Determination of the biaxial strain in the (010) plane at which V2ZnO6 (C2/m) reaches a target band gap

Objective: find the biaxial strain in the (010) plane at which the band gap of V2ZnO6 (C2/m) reaches 4.54 eV within 0.02 eV. Each run is an r2SCAN0 calculation in VASP. Structures used in these calculations had been relaxed with r2SCAN. Runs are available only at the following settings: -3, -1.5, 0, +1.5 and +3 %.

First run: setting +1.5 %, result 4.69 eV.

Result too high. To establish the direction, the next run is at 0 %: 4.60 eV.

The last two results, joined by a straight line, put the target near −1.0 %. The run is made at −1.5 %, the closest available setting, and gives 4.53 eV.

This is within the tolerance, and the search ends.